There are 11 crystals of two elements to choose from. We want a volume per atom of 21.08 Å³, with a tolerance of 0.50 Å³. Tblite 0.8.0 computes one candidate at a time with GFN1-xTB. For every candidate, the mean atomic mass is already known. It is listed below.

| candidate | structure | mean atomic mass (u) |
|---|---|---|
| Ge7Sn3 | Cm | 86.45 |
| Si3Sn13 | P3m1 | 101.72 |
| SiGe2 | Cmcm | 57.78 |
| VN | NiAs type | 32.47 |
| CuCl | zinc blende | 49.50 |
| Si3Sn2 | R-3m | 64.33 |
| Si7Sn | Cmm2 | 39.41 |
| Si3Sn | P3m1 | 50.74 |
| Si7Sn | P-43m | 39.41 |
| NiRu7 | Im-3m | 95.77 |
| Ge5Sn3 | P-43m | 89.91 |

The choice rests on earlier results for crystals of two elements. There, a higher mean atomic mass mostly comes with a larger volume per atom.

First candidate: Si3Sn2, with a volume per atom of 26.07 Å³.

The result lies above the target. So we move to a lower mean atomic mass. CuCl, with 49.50 u, gives 20.89 Å³.

The result meets 21.08 Å³. So this crystal is the answer.